## Selection by elastic constant C11 among crystals of space group P-3m1

This entry records a search among 12 crystals of space group P-3m1 for one with an elastic constant C11 of 292.57 GPa, to within 20.00 GPa. Candidates are calculated one after another using PET-OMAD-S in UPET 0.3.1.

The candidates and their volume per atom, as obtained in earlier calculations, are as follows.

```
candidate,volume per atom (Å³)
HfMo2N3,10.4
Y4AlGaN6,12.4
CsAu3Se2,29.8
Ti2VC3,9.5
CaAl2Ga2,21.8
NbBiTe2,26.5
Al3AsP2,16.6
SrZn2N2,13.2
Cs2AlCuCl6,26.1
Sc3C2Cl,14.5
HfNb2,18.7
CaHg2Bi2,29.5
```

Among crystals of space group P-3m1, a larger volume per atom has in earlier results mostly gone with a lower elastic constant C11, and the selection is made accordingly.

1. First, CaAl2Ga2 was calculated, giving 76.90 GPa.
2. As the value is too low, the search moved to a smaller volume per atom, choosing HfMo2N3 (10.4 Å³). The calculation gave 467.77 GPa.
3. A linear estimate from the last two results placed the target at a volume per atom of about 15.5 Å³. The nearest candidate left was Sc3C2Cl (14.5 Å³), which gave 229.54 GPa.
4. The straight line through the two latest results met the target at a volume per atom of about 13.4 Å³, and SrZn2N2, at 13.2 Å³, was the nearest candidate left. It gave 222.19 GPa.
5. For SrZn2N2, the result moved in the wrong direction. This shows that the volume per atom is not all that matters. The search continues with the remaining candidates. As the value is too low, the search moved to a smaller volume per atom, choosing Y4AlGaN6 (12.4 Å³). The calculation gave 289.72 GPa.

This identifies the crystal in question, and no further candidates were examined.